**Search over strain along [11-20] under uniaxial stress for a chosen uniaxial stress of AlBPN (P-6m2)**

Calculations with PBE+D3(BJ) in Quantum ESPRESSO 7.5 were used to find at which strain along [11-20] under uniaxial stress the uniaxial stress of AlBPN (P-6m2) came to 7.99 GPa, within 0.80 GPa. At no setting other than -2, -1, +1 and +2 % was a run possible.

At -2 %, the starting point, the result was -7.94 GPa. +1 % was tried next and gave 3.79 GPa. It had been chosen because the value was too low and because more stretching needs more tensile stress. From the last two runs, a linear estimate placed the target at roughly +2.1 %. The nearest setting available was +2 %, which gave 7.45 GPa. The result at +2 %, 7.45 GPa, met the target of 7.99 GPa, which ended the search after three runs.